Which of the crystals that contain oxygen has the wanted band gap

This entry searches 12 crystals that contain oxygen for one with a band gap of 1.41 eV, within 0.10 eV. Candidates are calculated one by one with PBE in the unnamed plane-wave code. Earlier calculations give the formation energy of each candidate:

| candidate | structure | formation energy (eV/atom) |
|---|---|---|
| MoTeO6 | P4mm | -1.27 |
| SrNb2PbO6 | P4/mmm | -2.40 |
| Zn2SnO4 | spinel | -1.39 |
| BaSr2Zr2SnO9 | Cmmm | -2.90 |
| Sr2TiSnO6 | I4/m | -2.66 |
| RbTaO3 | R3m | -2.56 |
| Cu2GePbO4 | P-3m1 | -0.70 |
| Sc3InO6 | R3 | -3.00 |
| WSO6 | P4mm | -1.25 |
| NaSrLaTeO6 | F-43m | -2.13 |
| BaSrTi2O6 | P4mm | -3.12 |
| Ga3InCd2O8 | R-3m | -1.56 |

For crystals that contain oxygen, earlier results indicate that the band gap is mostly smaller where the formation energy is higher. The search uses this to decide which candidate to try.

The search starts with NaSrLaTeO6. The result is 2.98 eV.

This is too high. The next candidate is WSO6, whose formation energy is higher, at -1.25 eV/atom. It gives 1.44 eV.

That matches 1.41 eV. Search done after two runs.